## Screening crystals that contain platinum for a target mean nearest-neighbour distance

Among 17 crystals that contain platinum, which reaches a mean nearest-neighbour distance of 2.8301 Å to within 0.0200 Å? SevenNet calculations with SevenNet-0, one candidate at a time, will tell.

The candidates and their known mean atomic mass:

```
candidate            mean atomic mass (u)
LiLu2Pt (Heusler)                     138
PtRu3 (Imm2)                          125
Ga2FePt (P4/mmm)                       98
Fe2CoPt (Pmmm)                         91
Al2Pt8Te (P4/mmm)                     158
Mn5Pd3Pt2 (P2/m)                       98
Cu2AgPt (P2/m)                        108
PtSn4 (Ccce)                          134
PdPtGe2 (Pmn2_1)                      112
TaPt6Mo (P-6m2)                       181
Co2Pt2Si3Ge (Pm)                       83
CoNi2PtSi4 (P2_1/m)                    60
CoNi2PtSi8 (Cm)                        50
FeCoPt2 (Pmmm)                        126
ZrAu7Pt (Imm2)                        185
NiPdPt2Si4 (Pm)                        83
Ni2PdPt (I4/mmm)                      105
```

Guide for the choice: in earlier results for crystals that contain platinum, the mean nearest-neighbour distance was mostly larger where the mean atomic mass was higher.

The calculation for Al2Pt8Te, the first candidate, yields 2.7153 Å. Too low, so next comes a crystal with a higher mean atomic mass: TaPt6Mo, at 181 u. It gives 2.7801 Å. Below the target. Next is ZrAu7Pt, whose mean atomic mass is higher at 185 u, with a result of 2.8280 Å. That is the crystal sought. Search complete after three runs.